The aim here is to find the biaxial strain in the (0001) plane that gives W4MoN5 (P-6m2) an in-plane stress of −7.93 GPa, within 2.00 GPa. I ran the calculations with SevenNet-0 in SevenNet 0.13.0. The available settings are -2, -1, +1 and +2 %. No runs are possible between or beyond these values.

At +2 %, the first run gave 12.53 GPa. At this point the result was too high. It is known that more stretching needs more tensile stress, and that told me which side to search on. The next setting was −1 %, with a result of −8.16 GPa. Since this lies within the tolerance, no further runs were needed. The search took two runs in total.